Search over biaxial strain in the (0001) plane for a target volume per atom of Si2GeSn (P3m1)

Runs with r2SCAN in GPAW were carried out on Si2GeSn (P3m1) to find the biaxial strain in the (0001) plane that gives a volume per atom of 24.9 Å³, within 0.1 Å³. Runs are possible at -3, -1.5, 0, +1.5 and +3 % and at no other settings.

A first run was made at -1.5 %, giving 23.7 Å³.

With the value so far being too low, the search is moved towards 0 %, because stretching a crystal usually gives it more volume. This run gives 24.3 Å³.

Drawing a straight line through the last two results gives about +1.5 % for the target. At +1.5 %, the nearest setting available, 24.9 Å³ was found.

As the target is reached within the tolerance, the search is stopped. Three runs were made in all.